The task is to pick out, from 12 crystals of four elements, a crystal whose maximum zone-centre phonon frequency without LO shift is 255 cm⁻¹ within 20 cm⁻¹. Each candidate is calculated in turn with PET-OMAD-S, using UPET 0.3.1. We already have the volume per atom of each candidate from earlier calculations. I have listed them here:

| candidate | volume per atom (Å³) |
|---|---|
| NbWSi3Ge (Amm2) | 14.25 |
| SiGe2PbO8 (Cmm2) | 10.09 |
| HfTaNb2C2 (P3m1) | 14.25 |
| Ba2VGaO6 (Pmm2) | 12.55 |
| HfTiW2O8 (Cmm2) | 11.32 |
| Zr2Hf2CN3 (Imm2) | 11.80 |
| NaTi2PC (P4mm) | 18.77 |
| Nb3Cu2TeS6 (Amm2) | 18.26 |
| Al2Ga2InSb5 (Cm) | 29.89 |
| Hf2TiCN2 (P3m1) | 10.99 |
| Ga4InSb2As3 (Cm) | 25.98 |
| Mg2Zn2CdS5 (I-4m2) | 21.57 |

Earlier results for crystals of four elements show that those with a larger volume per atom mostly have a lower maximum zone-centre phonon frequency without LO shift, so I used that to guide the choice.

The first calculation, for HfTaNb2C2, gave 627 cm⁻¹. The result lies above the target. The next candidate was Ga4InSb2As3, with a larger volume per atom of 25.98 Å³, and it gave 243 cm⁻¹. That matches the target of 255 cm⁻¹ within the tolerance, so this is the crystal I was looking for. It took two runs to find it.